## Determination of the share of Se replaced by S yielding a specified volume per atom for AlAgSe2 (I-42d)

Calculations with LDA in CP2K 2026.2 were used to find the share of Se replaced by S at which AlAgSe2 (I-42d) attains a volume per atom of 21.7 Å³, within 0.2 Å³. Calculations can be performed only at the following settings: 0, 25, 50, 75 and 100 %.

A first run was made at 75 % and gave 20.9 Å³. As the value was too low and the direction of change was not yet known, a second run was made at 100 %. It gave 20.1 Å³. A straight line through the last two runs reaches the target at about 50 %. The nearest available setting, 50 %, gave 21.7 Å³. This result is within the tolerance, so the search was concluded.